### Target volume per atom of MnCoNi6 (Pmm2): determination of the strain along [010] under uniaxial stress

Target: a volume per atom of 10.65 Å³ for MnCoNi6 (Pmm2), within 0.01 Å³, set by strain along [010] under uniaxial stress. Runs use PBEsol in VASP 6.6.1. Runs can be performed at -1, 0, +1 and +2 % and at no other setting.

The search begins at 0 %, giving 10.60 Å³.

The current value is too low. It is known that stretching a crystal usually gives it more volume, so the search moves to +1 % and obtains 10.65 Å³. The target 10.65 Å³ is met within the tolerance, which ends the search after two runs.